# Pressure required for a given band gap of LaMgScO4 (I4mm)

For LaMgScO4 (I4mm), the pressure is varied until the band gap equals 2.668 eV within 0.004 eV. Each run uses PBE in CP2K. Runs are possible only at the following settings: 0, 2, 4 and 8 GPa.

At 0 GPa, the first calculation yields 2.625 eV. Because the starting setting lies at the edge of the range and its result is too low, the remaining settings all lie on one side. Of these, 4 GPa is run next and yields 2.686 eV. A straight line through the last two runs reaches the target at about 2.8 GPa. The nearest available setting is 2 GPa, which gives 2.666 eV. The value is within the tolerance. The search ends.